Which of 9 films that contain copper has an electron affinity of 4.688 eV, within 0.080 eV? The electron affinity is calculated with LDA in CP2K 2026.2, one candidate at a time. The geometries used here were relaxed with PBEsol in an earlier step.

The band gap of every candidate is known from earlier calculations:

| candidate | crystal structure | film | band gap (eV) |
|---|---|---|---|
| InCuTe2(110) | I-42d | 8.7 Å | 0.7 |
| Cu2O(111) | Pn-3m | 7.3 Å | 0.6 |
| Cu2BrCl(010) | Pmc2_1 | 6.6 Å | 1.4 |
| InCu3O2(0001) | R-3m | 6.5 Å | 1.0 |
| AlInCu2O4(10-10) | P-3m1 | 13.3 Å | 0.3 |
| ScIn2Cu3O6(010) | C2/m | 4.9 Å | 0.7 |
| GaInCu2O4(11-20) | P-3m1 | 6.3 Å | 0.5 |
| La2YCu3O6(110) | C2/m | 10.8 Å | 2.3 |
| ScAlCu2O4(010) | C2/m | 4.5 Å | 1.8 |

In earlier results for films that contain copper, those with a larger band gap mostly have a smaller electron affinity. The choice of candidate follows this trend.

The first candidate is ScIn2Cu3O6(010), with an electron affinity of 4.287 eV. The value falls short of the target, which points to a smaller band gap. GaInCu2O4(11-20), with 0.5 eV, gives 4.825 eV. A straight line through the last two results puts the target at a band gap of about 0.6 eV. Of the remaining candidates, Cu2O(111) comes nearest, at 0.6 eV, and gives 4.693 eV. This crystal fits the target, and no further candidates are needed.